## Search over biaxial strain in the (001) plane for a target minimum direct gap in NbVO5 (Cm)

The aim is to find the biaxial strain in the (001) plane that brings the minimum direct gap of NbVO5 (Cm) to 1.76 eV, within 0.01 eV. We answer this with PBEsol in VASP. The available settings are limited to -1.6, -0.8, 0, +0.8 and +1.6 %.

The first run, at 0 %, gives 1.92 eV.

Since one run alone does not reveal the direction and the value is too high, we try +1.6 % next and obtain 1.76 eV. This lies within the tolerance of the target, and the search ends here.